Among 8 crystals that contain tin, one with a band gap of 1.13 eV within 0.08 eV is the goal. We compute the band gap candidate by candidate with PBE in VASP.

Earlier calculations give the volume per atom of each candidate, as the table below lists.

```
candidate          volume per atom (Å³)
Ba4SnPbO8 (P2/m)                  17.86
Zr2HfSnO8 (P-42m)                 11.40
BaLaSn2O6 (R32)                   15.14
Si3GeSnC3 (P3m1)                  14.29
SnP (I4mm)                        22.73
VAlSn2O8 (I-4)                    10.65
KLaSn2O6 (Pmm2)                   13.89
Mg2SnO4 (spinel)                  11.62
```

For crystals that contain tin, earlier results link a larger volume per atom to a smaller band gap in most cases, and the search relies on this link. For the first candidate, Mg2SnO4, the calculation gives 1.90 eV. Too high, so we pick a crystal with a larger volume per atom. The choice is KLaSn2O6, at 13.89 Å³, which gives 1.14 eV. With this result, the search has found the crystal it looks for.